The question here is which shear strain between [110] and [001] brings the maximum zone-centre phonon frequency without LO shift of BAs (zinc blende) to 702 cm⁻¹ within 1 cm⁻¹, and we address it with PBEsol in VASP 6.6.1. Only the settings 0, +1.12, +2.25 and +3.38 % were available for the calculations, and any answer must be drawn from them.

A first calculation at 0 % gives 691 cm⁻¹.

With the first run at a limit of the range and its value too low, the search could move in one direction only. It turned next to +2.25 %, and the result was 702 cm⁻¹. The value is therefore acceptable, and the search concludes after two runs in total.